# Determination of the biaxial strain in the (10-10) plane at which K3NaS2O8 (P-3m1) attains a given minimum direct gap

Calculations with optB88-vdW in SIESTA are used to determine the biaxial strain in the (10-10) plane at which the minimum direct gap of K3NaS2O8 (P-3m1) equals 5.39 eV, within 0.01 eV. It is assumed that runs are possible at -1.2, 0, +1.2 and +2.4 % and at no other settings.

The search is begun at 0 %, where 5.48 eV is found.
As the result lies too high and one run gives no direction, a second calculation is carried out at -1.2 %. It yields 5.57 eV.
From a linear estimate based on the last two results, the target should be reached near +1.2 %. The run is therefore made at +1.2 %, the closest setting available, and 5.39 eV is obtained.
This value is accepted, as it lies within the tolerance of the target.